We seek the biaxial strain in the (001) plane at which the minimum direct gap of LiF (rock salt) comes to 8.829 eV, within 0.020 eV. Each run is a calculation with LDA in Quantum ESPRESSO 7.5. The calculations start from structures relaxed with another method, PBEsol. Calculations can be run only at the settings -1.6, -0.8, 0, +0.8 and +1.6 %.

Starting at 0 %, we obtain 9.034 eV. With the value above the target, a probe at +1.6 % follows. It returns 8.816 eV. This meets the target of 8.829 eV within the tolerance. The search stops after two runs. The exact target of 8.829 eV would lie at roughly +1.505 %, by interpolation between the runs.